Task: among 9 chromium-doped crystals that contain nitrogen, find one with a substitution energy of 2.717 eV (tolerance 0.100 eV). Method: PET-OMat-S, in UPET, one candidate per run.

For each candidate, the change in volume per atom is already available from earlier calculations:

| candidate | crystal structure | defect | change in volume (%) |
|---|---|---|---|
| HfWN2 | P-6m2 | Cr-doped, cell of 36 atoms | -1.2 |
| VFeN2 | P-4m2 | Cr-doped, cell of 32 atoms | -0.5 |
| W3Mo2N5 | Cm | Cr-doped, cell of 30 atoms | -1.1 |
| WMoN2 | P3m1 | Cr-doped, cell of 32 atoms | -1.4 |
| Ti6CN5 | Cmmm | Cr-doped, cell of 24 atoms | -0.9 |
| Si2SnN4 | Pm | Cr-doped, cell of 28 atoms | 1.7 |
| MoN | P6_3/mmc | Cr-doped, cell of 32 atoms | -1.2 |
| TiN | rock salt | Cr-doped, cell of 32 atoms | -0.7 |
| NbVN2 | Pmm2 | Cr-doped, cell of 32 atoms | -0.4 |

Trend for chromium-doped crystals that contain nitrogen from earlier results: larger change in volume per atom, mostly higher substitution energy. The candidates are chosen accordingly.

The first candidate is Cr-doped HfWN2. Its substitution energy: 0.149 eV. Too low, so a crystal with a larger change in volume per atom is next: Cr-doped NbVN2, with change in volume per atom -0.4 %. It gives 1.476 eV. Below the target, so the choice moves to a larger change in volume per atom. Cr-doped Si2SnN4 (1.7 %) gives 2.780 eV. The target is 2.717 eV, and this crystal meets it. Total: three runs.